### A target defect formation energy among sulfur vacancies

The goal is to find, among 13 sulfur vacancies, one with a defect formation energy of 3.4 eV to within 0.1 eV. We compute the defect formation energy candidate by candidate, using rev-vdW-DF2 in VASP 6.6.1. We can write down the maximum shift of a host atom for each candidate, since earlier calculations already give it:

```
candidate  crystal structure                                                                               defect  max. shift of a host atom (Å)
WMoS4                   Pmma                                   S vacancy (next to 1 Mo and 2 W), cell of 23 atoms                            0.0
W2Mo2SeS7               P3m1                                            S vacancy (site 2 of 7), cell of 35 atoms                            0.1
NbMoSe3S                P3m1                                                          S vacancy, cell of 23 atoms                            0.3
Ga4SeS3                 P3m1  S vacancy (site 2 of 3), −0.8% biaxial strain in the (0001) plane, cell of 31 atoms                            0.2
ZrSnSeS3                P3m1                                            S vacancy (site 2 of 3), cell of 23 atoms                            0.7
SbS                    P-3m1                                            S vacancy (site 3 of 3), cell of 35 atoms                            0.3
NbWSeS3                 P3m1                                            S vacancy (site 3 of 3), cell of 23 atoms                            0.0
Pb2SeS                P4/nmm                                                          S vacancy, cell of 31 atoms                            0.4
Al2SeS                 P-6m2                                                          S vacancy, cell of 31 atoms                            0.1
GeSnSeS                   Pm                                           S vacancy (next to 3 Ge), cell of 31 atoms                            0.5
MoTeS                  P-3m1                  S vacancy, +3% biaxial strain in the (0001) plane, cell of 23 atoms                            0.1
MnPS3                   C2/m                                            S vacancy (site 1 of 2), cell of 29 atoms                            0.3
WMoSe3S                 P3m1                                           S vacancy (next to 3 Mo), cell of 35 atoms                            0.1
```

We can lean on earlier results here. For sulfur vacancies, a larger maximum shift of a host atom mostly comes with a lower defect formation energy.

The first candidate is the S vacancy in SbS, and it gives 1.6 eV. This undershoots. The search turns to the S vacancy in WMoS4, whose maximum shift of a host atom is smaller at 0.0 Å. The result is 3.4 eV. That matches 3.4 eV, so the search ends here after two runs.